# Screening films that contain copper for one particular band gap

Which of 10 films that contain copper has a band gap of 2.76 eV, within 0.07 eV? The band gap is calculated with HSE06 in the unnamed plane-wave code, one candidate at a time. For each candidate, the mean nearest-neighbour distance comes from earlier calculations. They are listed below.

| candidate | crystal structure | film | mean nearest-neighbour distance (Å) |
|---|---|---|---|
| Mg2InCuS4(100) | I-42m | 14.0 Å | 2.394 |
| CuGe2As3(010) | Cc | 17.8 Å | 2.372 |
| CuWO4(010) | P2/c | 11.0 Å | 1.839 |
| Nb2Cu3O8(001) | P-1 | 17.3 Å | 1.881 |
| CuBSe2(110) | I-42d | 3.7 Å | 2.046 |
| Al2CuAgTe4(100) | I-42m | 6.1 Å | 2.525 |
| In2CuAgTe2Se2(100) | C2 | 12.2 Å | 2.559 |
| Cu2GeSe2S(100) | Cmc2_1 | 17.3 Å | 2.301 |
| Cu2SiS3(100) | Cmc2_1 | 5.4 Å | 2.159 |
| Ba2CuP2O8(001) | C2/m | 6.6 Å | 1.730 |

For films that contain copper, the mean nearest-neighbour distance and the band gap tend to move in opposite directions. Earlier results show that a larger mean nearest-neighbour distance mostly means a smaller band gap. The search follows that hint.

Starting with CuBSe2(110), we get 2.94 eV. This is above the target. A candidate with a larger mean nearest-neighbour distance should help, and Cu2SiS3(100) has one, at 2.159 Å. Its result is 2.72 eV. That makes this crystal the answer. It took two runs to find it.